**Which biaxial strain in the (001) plane gives TiO2 (I4_1/amd) the wanted electronic permittivity**

Using the unnamed code with PBEsol, runs for TiO2 (I4_1/amd) at different values of biaxial strain in the (001) plane are made until the electronic permittivity comes within 0.01 of 6.52. Runs can be done at -3, -1.5, 0, +1.5 and +3 % only.

Starting point 0 % yields 6.66. The value lies above the target. Since one run cannot tell which direction helps, a second is made at +3 %, with 6.75. Drawing a straight line through the two latest results puts the target at about -4.7 %, so -3 % is used as the nearest available setting. Result: 6.52. That is within tolerance, so the search stops here.

Every run mentioned above appears in the table below, in run order.

```
strain (%)  electronic relative permittivity
0                                       6.66
3                                       6.75
-3                                      6.52
```